Among 12 films with (11-20) faces, the aim is a surface energy of 1.09 J/m² within 0.05 J/m². Candidates are calculated one after another with r2SCAN in VASP 6.6.1. From earlier calculations, the mean nearest-neighbour distance of every candidate is already known, as listed below.

```
candidate           crystal structure    film  mean nearest-neighbour distance (Å)
SrBi2O6(11-20)                  P-31m  11.2 Å                               2.1194
Al2AsP(11-20)                     R3m   3.9 Å                               2.3151
BaMgC2O6(11-20)                  R-3m  10.1 Å                               1.4989
Ga2In3As5(11-20)                  R3m   8.4 Å                               2.5141
AlInO3(11-20)                     R3m   9.7 Å                               1.8919
Ga3In2SbAs4(11-20)                R3m   4.2 Å                               2.4647
AlTlAsP(11-20)                   P3m1   8.2 Å                               2.4393
GaAlAs2(11-20)                    R3m   6.0 Å                               2.4375
Zn2TeSe(11-20)                    R3m   4.1 Å                               2.4297
Cd4Te2SeS(11-20)                  R3m   6.6 Å                               2.6387
LaHg2(11-20)                   P6/mmm   7.5 Å                               3.0981
TiNbC2(11-20)                    R-3m   7.7 Å                               2.1175
```

In earlier results for films with (11-20) faces, those with a larger mean nearest-neighbour distance were mostly the ones with a lower surface energy. This is used to pick the next candidate.

1. Starting with LaHg2(11-20), the calculation gives 0.93 J/m².
2. Since the result is too low, the next candidate has a smaller mean nearest-neighbour distance. Cd4Te2SeS(11-20), with 2.6387 Å, gives 0.31 J/m².
3. Contrary to the rule of thumb, the result for Cd4Te2SeS(11-20) is further from the target. The mean nearest-neighbour distance alone does not settle the matter, and the search proceeds. With the value below the target, Al2AsP(11-20) is tried next for its smaller mean nearest-neighbour distance of 2.3151 Å. The result is 0.75 J/m².
4. The last two results, joined by a straight line, point to a mean nearest-neighbour distance of about 2.0650 Å. Taking TiNbC2(11-20) (2.1175 Å), the closest remaining, gives 3.53 J/m².
5. The next candidate, SrBi2O6(11-20), has a larger mean nearest-neighbour distance (2.1194 Å), as the last result was too high. It gives 1.07 J/m².

This is the crystal that was looked for, and the search ends here.